Using LDA in SIESTA, we calculate the degree of spin polarisation near the Fermi level of 10 crystals of the Cu3Au type one after the other until one of them comes within 2.0 % of 39.3 %. The crystal structures had been relaxed with PBEsol before these calculations. Each candidate's mean atomic mass is already available and is shown in the table.

```
candidate  mean atomic mass (u)
MnNi3                     57.75
Fe3W                      87.84
TiAg3                     92.87
AlNi3                     50.77
VPt3                     159.05
FePt3                    160.27
VPd3                      92.55
Ni3Au                     93.26
FeNi3                     57.98
CrRh3                     90.18
```

For crystals of the Cu3Au type, earlier calculations show that the degree of spin polarisation near the Fermi level is mostly higher where the mean atomic mass is higher. We made use of this trend when choosing candidates.

Our first candidate, Fe3W, gives a degree of spin polarisation near the Fermi level of 33.4 %.

To bring the value up, we take Ni3Au, which has a higher mean atomic mass (93.26 u). This gives 76.8 %.

Since the value is too high, the next choice is CrRh3, with a lower mean atomic mass of 90.18 u. Its result is 39.2 %.

Since this crystal meets the target, we stop here.